This section follows a search for the pressure that gives CdTe (zinc blende) a transverse speed of sound of 1.50 km/s, within 0.01 km/s, the transverse speed of sound being calculated with PBEsol in VASP 6.6.1. The calculations, however, can be carried out only at the settings 0, 1, 2, 3 and 4 GPa, and the answer must therefore be sought among these values.

A first calculation at 0 GPa yields 1.55 km/s.

The search began at an end of the available settings, where the result proved too high. With every remaining option on the opposite side, the natural next step was 2 GPa, and it produced 1.46 km/s.

On a linear estimate based on the last two runs the target lies at roughly 1.1 GPa. Of the settings available, 1 GPa comes closest, and there the result is 1.51 km/s.

This lies within the tolerance, and the search ends here.